Our question: at what pressure does the mean nearest-neighbour distance of CsKICl (P4/mmm) reach 3.414 Å, within 0.007 Å? We answer it with PBEsol calculations in VASP. Our choice is limited to 0, 0.5, 1 and 2 GPa. Any other setting is outside what we can compute.

First try: 1 GPa. This gives 3.362 Å.
Physics tells us that pressure usually brings the atoms closer together. The value is too low, so we step to 0 GPa. The result is 3.428 Å.
Now the target is bracketed. It falls between the values at 0 GPa and 1 GPa. We run at 0.5 GPa, in between. The result is 3.393 Å.
No setting reaches the target. The target of 3.414 Å lies between the results for 0 GPa and 0.5 GPa, which are neighbours, but neither is within the tolerance. The closest is 0 GPa, with 3.428 Å. A straight line between the two results reaches the target at about 0.20 GPa.